Which biaxial strain in the (001) plane gives TiSiC2 (Cm) the wanted volume per atom

At what biaxial strain in the (001) plane does the volume per atom of TiSiC2 (Cm) reach 11.48 Å³, within 0.04 Å³? Calculations with PBE in the unnamed code answer this. Only -2.4, -1.2, 0, +1.2 and +2.4 % can be used as settings.

The first calculation is done at 0 %. It gives 11.83 Å³.

The last result was too high. The choice of the next setting follows from the fact that stretching a crystal usually gives it more volume. That setting is -2.4 %. It yields 11.48 Å³. The search ends here, after two runs. The result is within the tolerance.